### Locating a required maximum atomic spin moment among crystals of space group P6_3/mmc

Among 10 crystals of space group P6_3/mmc, a crystal with a maximum atomic spin moment of 1.75 μB, within 0.20 μB, is sought. Candidates are calculated one after another with PBE+U, using VASP. Earlier calculations provide the volume per atom for every candidate. These values are given in the following table.

| candidate | volume per atom (Å³) |
|---|---|
| LiCo2AgO4 | 10.6 |
| CsRb2Mn2F9 | 18.5 |
| Gd3NiPt6C2 | 16.3 |
| BaSrMn2O6 | 12.7 |
| Mn2GaBiO5 | 14.2 |
| Ga2Ni2O5 | 11.1 |
| GdLu2Fe7Si2 | 14.9 |
| EuIn2Tl2Pt4 | 22.1 |
| Sr3V2WO9 | 13.2 |
| Rb3Cr2F9 | 17.5 |

Among crystals of space group P6_3/mmc, earlier results indicate that a larger volume per atom mostly goes with a larger maximum atomic spin moment. The search uses this as a guide. The search starts with BaSrMn2O6, for which the calculation gives 3.02 μB. The result lies above the target. Moving to a smaller volume per atom, the next candidate is Ga2Ni2O5 (11.1 Å³), which gives 1.70 μB. With this result inside the tolerance, the search identifies this crystal as the one sought.